### Finding the strain along [100] under uniaxial stress at which Si4GeSn2C5 (Pm) reaches a given transverse strain

For Si4GeSn2C5 (Pm), the transverse strain depends on the strain along [100] under uniaxial stress. The aim is a transverse strain of 0.08 %, within 0.02 %. We calculate it with PET-OMat-S in UPET 0.3.1. Only the settings -1, -0.5, +0.5 and +1 % can be computed. Values between them are not available.

The first setting is -1 %. It gives 0.20 %.

So far the result is too high. It is known that a crystal that is stretched in one direction usually shrinks across it. The search therefore moves to -0.5 %. The value there is 0.09 %.

That value falls within the tolerance, and the search stops here.